The task was to find the biaxial strain in the (001) plane at which the density of Mn3Ni3Sn2 (Amm2) reached 9.103 g/cm³, within 0.020 g/cm³. This was determined with PBEsol calculations in VASP. Only the settings -2.4, -1.2, 0, +1.2 and +2.4 % were available for runs.

Run one was done at 0 % and gave 9.176 g/cm³.

Because stretching a crystal usually lowers its density, and because the value so far was too high, the search continued with +1.2 %. This run gave 9.060 g/cm³. The search ended without a match. 0 % and +1.2 % were adjacent settings whose results bracketed 9.103 g/cm³, yet both fell outside the tolerance. +1.2 % came closest at 9.060 g/cm³, and a straight line between the two results reached the target at roughly +0.8 %.